Goal: an effective hole mass of 0.358 mₑ, within 0.080 mₑ, among 10 crystals that contain boron. Candidates are run singly with PBE in VASP 6.6.1. For each candidate, the minimum direct gap is available from earlier calculations. The values are as follows.

| candidate | minimum direct gap (eV) |
|---|---|
| Al5B2As5P2 (R3m) | 0.38 |
| LaScB2O6 (R-3) | 4.64 |
| RbCd2BO3F2 (R32) | 2.98 |
| GaInBN3 (Cm) | 1.24 |
| MgZrB2O6 (R-3) | 4.30 |
| AlGaBP3 (C222_1) | 1.39 |
| GaBSbAs (R3m) | 0.72 |
| GaB2As3 (Imm2) | 0.81 |
| Y3Al2BN6 (P3m1) | 1.89 |
| Al6GaBP8 (P-42m) | 1.41 |

Earlier results for crystals that contain boron mostly pair a larger minimum direct gap with a larger effective hole mass. The next candidate is chosen on that basis.

LaScB2O6 is calculated first and gives 1.882 mₑ. RbCd2BO3F2 follows, chosen for its smaller minimum direct gap of 2.98 eV. Result: 2.258 mₑ. RbCd2BO3F2 does not follow the rule of thumb. Its result moved away from the target, so minimum direct gap alone does not decide. To bring the value down, GaBSbAs (minimum direct gap 0.72 eV, so smaller) is tried: 0.130 mₑ. Linear estimate: minimum direct gap near 0.96 eV. The nearest remaining candidate, GaB2As3 at 0.81 eV, gives 0.200 mₑ. AlGaBP3 follows, chosen for its larger minimum direct gap of 1.39 eV. Result: 0.315 mₑ. With this result inside the tolerance, this crystal is the answer. The search ends.